## Ge3N4 (P6_3/m): setting the mean nearest-neighbour distance by biaxial strain in the (11-20) plane

For Ge3N4 (P6_3/m), the question is which biaxial strain in the (11-20) plane gives a mean nearest-neighbour distance of 1.851 Å, to within 0.001 Å. It is answered with PBEsol calculations in VASP. No settings other than 0, +1, +2 and +3 % are available for calculation.

Starting at 0 % gives 1.836 Å. With the result too low and given that stretching a crystal usually moves its atoms apart, the search moves to +2 %: 1.848 Å. That moved towards the target but fell short. Going further, to +3 %, gives 1.852 Å. With 1.852 Å at +3 %, the target of 1.851 Å is reached after three runs.